Using PBE+D3(BJ) in VASP, the biaxial strain in the (0001) plane is varied until the volume per atom of TaMoSe2S2 (P-6m2) lies within 0.1 Å³ of 19.7 Å³. Only the settings -2.4, -1.2, 0, +1.2 and +2.4 % were available for the runs.

With the setting at 0 %, the first result is 19.2 Å³. The value so far is too low. Since stretching a crystal usually gives it more volume, the next setting is +1.2 %, which gives 19.6 Å³. With this value inside the tolerance, the search stops after two runs.